For Ni3S4 (Fd-3m), the biaxial strain in the (001) plane is varied until the density comes to 4.88 g/cm³ within 0.01 g/cm³. Runs use SevenNet 0.13.0 with SevenNet-l3i5. Each run must use one of the following settings: -2.4, -1.6, -0.8 and 0 %.

The first run, at 0 %, gives 4.84 g/cm³.

It is known that stretching a crystal usually lowers its density. As the value so far is too low, -0.8 % is chosen next and yields 4.88 g/cm³. This is within the tolerance, so the search ends.